Search among crystals of three elements for a specified minimum direct gap

For a set of 15 crystals of three elements, a candidate with a minimum direct gap of 2.1 eV, within 0.2 eV, was sought. The calculations were performed with VASP and PBE0, one candidate at a time. The atomic positions and cell parameters had been optimized with r2SCAN before these calculations were performed. The mean atomic mass of each candidate, which is already known, is listed in the following table.

```
candidate          mean atomic mass (u)
Ba3In2O6 (I4/mmm)                    67
TaVO5 (Cmcm)                         45
AlIn5Sb6 (Cm)                       111
AlIn5As6 (Cm)                        88
GaIn5P6 (P-4m2)                      69
Si3CO8 (C2/m)                        19
K4PbTe3 (I4/mcm)                     93
In5SbP4 (I-4m2)                      82
KMgBi (P4/nmm)                       91
In3SbP2 (I-4m2)                      88
LuVSe4 (I4_1/amd)                    90
ScInO3 (R32)                         42
HfSiO4 (P321)                        45
Cd2HgTe3 (P3m1)                     135
Sc4InN5 (I4/m)                       36
```

Earlier results for crystals of three elements show that those with a higher mean atomic mass mostly have a smaller minimum direct gap. This trend was used to guide the choice of candidates.

The search was started with HfSiO4, giving 7.0 eV.

As the value was too high, Cd2HgTe3 was taken next because of its higher mean atomic mass of 135 u. A value of 1.4 eV was obtained.

According to a linear estimate, the target corresponded to a mean atomic mass of about 124 u. The next candidate was AlIn5Sb6 (111 u), which gave 1.1 eV.

With AlIn5Sb6, the result departed from the target despite the rule of thumb, so the mean atomic mass is evidently not decisive on its own. The search was then continued. Since the value fell short of the target, K4PbTe3, with a lower mean atomic mass of 93 u, was calculated next, yielding 2.2 eV.

With this value, the crystal sought was found, and no further candidates were examined.